Which of 12 crystals of space group P6_422 has a maximum zone-centre phonon frequency without LO shift of 543 cm⁻¹, to within 40 cm⁻¹? Candidates are calculated one after another with PBE in VASP.

Earlier calculations provide the mean nearest-neighbour distance for every candidate, as given in the following table.

| candidate | mean nearest-neighbour distance (Å) |
|---|---|
| WSi2 | 2.579 |
| MgTe | 2.844 |
| ZnS | 2.397 |
| BSbO4 | 1.545 |
| HgTe | 2.913 |
| ZnSe | 2.523 |
| CdTe | 2.898 |
| ZnO | 2.035 |
| MoSi2 | 2.569 |
| SiO2 | 1.623 |
| CrSi2 | 2.472 |
| ZnTe | 2.716 |

Earlier results for crystals of space group P6_422 show that those with a larger mean nearest-neighbour distance mostly have a lower maximum zone-centre phonon frequency without LO shift. This trend guides the choice of the next candidate.

SiO2 is taken as the starting candidate, and its maximum zone-centre phonon frequency without LO shift is found to be 1163 cm⁻¹.

Too high, so CrSi2 is tried next, with a larger mean nearest-neighbour distance of 2.472 Å. Its result is 467 cm⁻¹.

A linear estimate from the two most recent results places the target near a mean nearest-neighbour distance of 2.379 Å. The closest remaining candidate is ZnS (2.397 Å), which yields 316 cm⁻¹.

The result for ZnS moved away from the target, contrary to the rule of thumb, which shows that the mean nearest-neighbour distance alone does not decide the outcome. The search continues. With the value too low, ZnO is chosen next for its smaller mean nearest-neighbour distance of 2.035 Å. The calculation returns 536 cm⁻¹.

This is close enough to the target of 543 cm⁻¹, and the search concludes with this crystal after four runs.